At which biaxial strain in the (110) plane does the density of Si (diamond) reach 2.365 g/cm³, within 0.010 g/cm³? This was determined by LDA calculations in GPAW 26.7.0. Results can be obtained at -3, -1.5, 0, +1.5 and +3 %, but not at intermediate or further settings.

A first calculation at -3 % gives a value of 2.461 g/cm³. So far the value is too high. It is known that stretching a crystal usually lowers its density. The search therefore continues with -1.5 %, and the result is 2.412 g/cm³. The last two runs, joined by a straight line, point to approximately -0.1 %. At 0 %, the closest available setting, the value is 2.361 g/cm³. The result is within the tolerance, so no further runs are needed. The search required three runs in total.